# The minimum direct gap of crystals that contain germanium: locating a crystal with a wanted value

Among 9 crystals that contain germanium, the one with a minimum direct gap of 2.29 eV is to be found, to within 0.07 eV. The candidates are calculated one at a time in GPAW with PBE.

The volume per atom of each candidate is known from earlier calculations and is listed in the following table.

| candidate | volume per atom (Å³) |
|---|---|
| HfGe (zinc blende) | 28.54 |
| Cs2GePbBr6 (P4/mmm) | 39.62 |
| GePb2O6 (C222) | 22.69 |
| Zn4SiGeO8 (P3m1) | 11.42 |
| Hf3GeO8 (Amm2) | 11.20 |
| GeSnSe2 (R3m) | 25.65 |
| ZnGeO2 (Pmn2_1) | 13.71 |
| Ge5Te3SeS (Cm) | 25.69 |
| ZnGeP2 (I-42d) | 20.55 |

Among crystals that contain germanium, a larger volume per atom has mostly been found together with a smaller minimum direct gap in earlier results. The search is guided by this rule. To begin with, the minimum direct gap of HfGe is calculated. It is 0.18 eV. This result is too low, so a crystal with a smaller volume per atom is chosen next: Hf3GeO8, whose volume per atom is 11.20 Å³. It gives 2.31 eV. The target, 2.29 eV, is met within the tolerance, so the search ends with this crystal after two runs.